# NiRuSiGe (Pmn2_1): the strain along [100] under uniaxial stress needed for a target volume per atom

Calculations with r2SCAN in VASP 6.6.1 determine at which strain along [100] under uniaxial stress the volume per atom of NiRuSiGe (Pmn2_1) reaches 13.21 Å³, to within 0.01 Å³. No setting other than -3, -2, -1 and 0 % can be run.

The search starts at 0 %, which gives 13.41 Å³. So far the result is too high. Because stretching a crystal usually gives it more volume, the search moves to −1 %. The result there is 13.34 Å³. A straight line through the last two runs reaches the target at about −2.9 %. The nearest available setting, −3 %, gives 13.21 Å³. That result meets the target of 13.21 Å³ within the tolerance. The search stops after three runs.